## Tuning the minimum direct gap of Ga2SeS (P3m1) by number of layers

At what number of layers does Ga2SeS (P3m1) have a minimum direct gap of 2.08 eV, to within 0.06 eV? I find out with calculations in GPAW, using HSE06@PBE. Before these calculations I relaxed the crystal structures with a different method, r2SCAN+D3(BJ). The available settings are limited to 1, 2, 3 and 4 layers. No other settings can be run.

At 1 layer the result is 3.28 eV. The first run used a setting at one end of the available range, and its result was too high. Only the settings on one side of it are left, so I run 2 layers next. It gives 2.66 eV. The change was in the right direction but too small, so I take 3 layers next and obtain 2.32 eV. I keep going the same way, to 4 layers, since the last step did not go far enough. It yields 2.06 eV. This meets the target of 2.08 eV within the tolerance, so no further run is needed.